At what biaxial strain in the (0001) plane does the density of TiMo3CN3 (P3m1) come to 8.14 g/cm³, within 0.02 g/cm³? To answer this, we carried out PET-OMAD-S calculations with UPET 0.3.1. Only the settings -1.6, -0.8, 0, +0.8 and +1.6 % are accessible in these calculations.

The search begins at -1.6 %, with a result of 8.43 g/cm³. At this point the value is too high. It is known that stretching a crystal usually lowers its density. Following this, we chose -0.8 %, which gives 8.33 g/cm³. Fitting a straight line to the last two points gives an estimate of about +0.72 %. The next run is at the nearest available setting, +0.8 %, and gives 8.14 g/cm³. That result lies within the tolerance, so the search stops after three runs.